## The share of Se replaced by S at which WSe2 (single layer) reaches the wanted maximum zone-centre vibration frequency

For WSe2 (single layer), we want a maximum zone-centre vibration frequency of 382.36 cm⁻¹ (within 6.00 cm⁻¹) and ask which share of Se replaced by S gives it. Calculations with PET-OMat-S in UPET were used to find out. Our choice was restricted to the settings we could actually run, which were 0, 33.3, 50, 83.3 and 100 %.

At 50 %, the result is 400.56 cm⁻¹. The value is above the target, but from a single run we do not know in which direction to move. A second run at 0 % gives 299.25 cm⁻¹. From a straight line through the last two runs we expect the target at about 41 %. The nearest setting is 33.3 %, giving 385.81 cm⁻¹. We stopped here, since this result is within the tolerance. In total the search took three runs.